Task: determine the pressure for which the volume per atom of GaBN2 (P-6m2) equals 12.202 Å³ to within 0.080 Å³, using PET-MAD-S 1.6+D3(BJ) calculations in UPET. Restrict the search to 0, 1, 2, 3 and 4 GPa, since these are the only settings at which runs can be carried out.

Run 1 at 0 GPa: 12.773 Å³. The current result is too high. Given that pressure lowers the volume per atom, 2 GPa is the sensible next choice, and it yields 11.711 Å³.

Linearly, the target would lie at about 1.1 GPa. The closest setting available is 1 GPa. It gives 12.163 Å³. This is within the tolerance of the target, so the search ends here.